Among 10 crystals of space group R3m, the one with an effective electron mass of 1.273 mₑ, within 0.020 mₑ, is sought. Candidates are calculated one after another with rev-vdW-DF2, using CP2K. The candidates and their band gaps, taken from earlier calculations, are as follows.

| candidate | band gap (eV) |
|---|---|
| Ge4SnTe4S | 0.580 |
| AuCSN | 0.916 |
| SrCaBrCl3 | 4.623 |
| Hf2GeN4 | 0.415 |
| CdPb4Te4Se | 0.625 |
| LiCSN | 4.208 |
| WS2 | 1.005 |
| HgPb4Te4Se | 0.425 |
| GeBiSbTe4 | 0.408 |
| ScInN2 | 0.880 |

Among crystals of space group R3m, earlier calculations indicate that those with a larger band gap generally also have a larger effective electron mass, and the selection was made on this basis.

The first calculation, for WS2, yields an effective electron mass of 0.564 mₑ. The result lies below the target, so LiCSN, whose band gap is larger at 4.208 eV, is calculated next. It yields 1.264 mₑ. As the result lies within the tolerance, the search ended with this crystal.